## Dependence of the density of SrHfO3 (Pnma) on the share of Hf replaced by Nb

This section determines the share of Hf replaced by Nb that brings the density of SrHfO3 (Pnma) to 6.87 g/cm³, to within 0.10 g/cm³, using PBEsol as implemented in VASP. Calculations are available only at the settings 0, 25, 50, 75 and 100 %.

The first run, at 0 %, gives 7.78 g/cm³. First run: extreme setting, value too high. Only the settings on one side remain, so 50 % comes next. Result: 6.85 g/cm³. The result falls within the tolerance, which ends the search after two runs.